At which biaxial strain in the (0001) plane does the maximum zone-centre phonon frequency without LO shift of MgS (P6_3mc) reach 421 cm⁻¹, within 1 cm⁻¹? Calculations with PBEsol in the unnamed code answer this. Only a discrete set of settings can be examined here, namely -2, -1, 0, +1 and +2 %.

We begin at 0 % and obtain 414 cm⁻¹. The result falls short of the target. One run cannot show the direction, so we try -2 % as well and obtain 428 cm⁻¹. Drawing a straight line through the last two results, we expect the target at about -1.0 %. The closest setting we can use is -1 %. It gives 421 cm⁻¹. This is close enough to the target, and no further run is needed.